The task is to find the pressure at which Zn3Cd2Te4Se (R3m) has a change in volume per atom of −1.845 %, to within 0.100 %. The answer is sought through PBEsol calculations in Quantum ESPRESSO. Calculations are available at the following settings only: 0.5, 1, 1.5 and 2 GPa.

Starting at 0.5 GPa, one obtains −0.968 %. At the extreme setting used first, the value was too high. This leaves only the settings on one side to be tried. The run at 1 GPa gives −1.855 %.

This falls within the tolerance of the target, so the search ends. Interpolated between the calculated points, a value of exactly −1.845 % lies at about 0.994 GPa.